Search over biaxial strain in its plane for a target minimum direct gap in WMoSe4 (single layer)

We run tblite 0.8.0 with GFN1-xTB at several values of the biaxial strain in its plane until the minimum direct gap of WMoSe4 (single layer) lies within 0.020 eV of 1.554 eV. We restrict the calculations to the settings -1.6, -0.8, 0, +0.8 and +1.6 %, since the setup admits no others.

We start at -1.6 % and obtain 1.843 eV. An extreme setting opens the search, and its result exceeds the target. The remaining candidates therefore all lie on one side. The protocol now runs 0 % and records 1.642 eV. A straight line through the two latest runs points to about +0.70 %. The closest available setting, +0.8 %, returns 1.541 eV. This lies within the tolerance, and the search ends after three runs.

The table below lists all runs described above, in the order in which we make them.

```
strain (%)  minimum direct gap (eV)
-1.6                          1.843
0                             1.642
0.8                           1.541
```